The task here is to find the biaxial strain in the (001) plane at which CaMoO4 (I4_1/a) has a volume per atom of 12.91 Å³, allowing 0.01 Å³ either way. The calculations use PET-MAD-S 1.6 in UPET. The settings at which I am able to carry out runs are -1.5, -1, -0.5 and 0 %.

I start with a run at 0 % and obtain 12.98 Å³. My result is too high at this point. Since stretching a crystal usually gives it more volume, the next setting should be -0.5 %. It gives 12.91 Å³. This result lies within the tolerance of the target value, so no further run is needed.